## Which of the crystals of three elements has the wanted volume per atom

Here are 10 crystals of three elements. We want one whose volume per atom comes to 16.5 Å³, within 0.5 Å³. Candidates are calculated one after another with rVV10 in VASP 6.6.1.

Each candidate comes with a known mean atomic mass:

```
candidate  structure  mean atomic mass (u)
NiH2O2          C2/m                    19
LaNi2Si2      I4/mmm                    62
Zr2CS2        I4/mmm                    52
Sc2GeSe4         R3m                    68
Ge4Te3S           Pm                    88
Ga2CCl2        P-3m1                    44
ScAuO2        P4/mmm                    68
Ti3MoSe8       P-6m2                    73
WTe3O12         Pmm2                    47
WTeSe         P6_3mc                   130
```

In earlier results for crystals of three elements, those with a higher mean atomic mass mostly had a larger volume per atom. This rule shapes which candidate comes next.

First up is Ge4Te3S, with a result of 28.1 Å³.

The result is too high. The next pick is Ga2CCl2, with a lower mean atomic mass of 44 u. It returns 16.6 Å³.

It lies within the tolerance, so this is the crystal that was sought. The search took two runs.